# Search over biaxial strain in the (010) plane for a given in-plane stress of VWO4 (Cmmm)

The question is which biaxial strain in the (010) plane brings the in-plane stress of VWO4 (Cmmm) to -5.950 GPa, with a tolerance of 0.600 GPa. It is answered with PBE calculations in VASP. No runs can be made at settings other than -1, -0.5, +0.5 and +1 %.

The search begins at -0.5 %, which gives -2.918 GPa.

The last result is too high. Given that more stretching needs more tensile stress, the search moves to -1 %. This setting yields -6.036 GPa. This meets the target within the tolerance. The search ends after two runs.